Matching a target band gap within a set of crystals of space group Imma

We want to find which of 14 crystals of space group Imma has a band gap of 3.5 eV, within 0.2 eV. We calculate the band gap for one candidate at a time with r2SCAN in GPAW. For the geometry, we rely on a prior relaxation with PBEsol. Each candidate comes with a known mean atomic mass, listed in the table below.

```
candidate,mean atomic mass (u)
AlCuPt,95.20
MgAlInO4,32.87
AlCuRu,63.87
TiSnSe4,80.41
YAlO3,32.78
TiSnS4,49.14
SiGeC,37.58
AlW,105.41
MgAlGaO4,26.43
HfSnS4,70.91
MgScGaO4,29.00
Li2HSeCl,25.86
Si2Sn,58.29
MgGaInO4,38.98
```

Earlier results for crystals of space group Imma show that those with a higher mean atomic mass mostly have a smaller band gap. I use this to guide the choice.

We start with Si2Sn, whose band gap comes out at 0.0 eV. Because the result is too low, we move to a lower mean atomic mass and choose Li2HSeCl (25.86 u). Its result is 3.6 eV. This matches 3.5 eV within the tolerance, so the search ends here after two runs.